### A chosen uniaxial stress for Al2AsP (R3m), reached by varying the strain along [11-20] under uniaxial stress

We look for the strain along [11-20] under uniaxial stress that brings the uniaxial stress of Al2AsP (R3m) to 1.01 GPa (tolerance 0.20 GPa), calculating with PBE+D4 in CP2K 2026.2. Only a fixed set of settings can be run here: -1.5, -0.75, +0.75 and +1.5 %.

The search begins at +1.5 %, with a result of 1.73 GPa. We are too high at the moment. Since more stretching needs more tensile stress, -0.75 % is the sensible next step. It comes out at -0.91 GPa. A linear estimate from the last two points puts the target near +0.89 %. We run the closest available setting, +0.75 %, and get 0.88 GPa. That is within the tolerance, so the search stops here.